This section determines the strain along [0001] under uniaxial stress at which Ga3AlN4 (P3m1) has a minimum direct gap of 2.135 eV, within 0.006 eV, using PBE in PySCF. Runs are restricted to -2.25, -1.5, -0.75 and 0 %, and no intermediate settings can be computed.

The first run, at −2.25 %, gives 2.258 eV. Because the opening run already used the outermost setting and came out too high, the search could move in one direction only. The next run used −0.75 %, with the result 2.197 eV. Still short of the target after a step in the right direction, the search moves on to 0 %, which gives 2.134 eV. That is close enough to 2.135 eV, so the search stops after three runs.